# How the strain along [010] under uniaxial stress must be set to reach the wanted mean nearest-neighbour distance in AlGaAsP (Pmm2)

Which strain along [010] under uniaxial stress gives AlGaAsP (Pmm2) a mean nearest-neighbour distance of 2.3864 Å, within 0.0006 Å? Runs with rSCAN in GPAW 26.7.0 settle this. Only -2.4, -1.6, -0.8 and 0 % may be used as settings for the runs.

We start at 0 % and obtain 2.3989 Å. The current result is too high. Given that stretching a crystal usually moves its atoms apart, -0.8 % is the sensible next choice, and it yields 2.3955 Å. A linear estimate from the last two runs puts the target near -2.94 %. We take the closest setting, -2.4 %, and obtain 2.3861 Å. This is within the tolerance of the target, so the search ends here.

For reference, all of the runs are set out below in the order in which they were made.

```
strain (%),mean nearest-neighbour distance (Å)
0,2.3989
-0.8,2.3955
-2.4,2.3861
```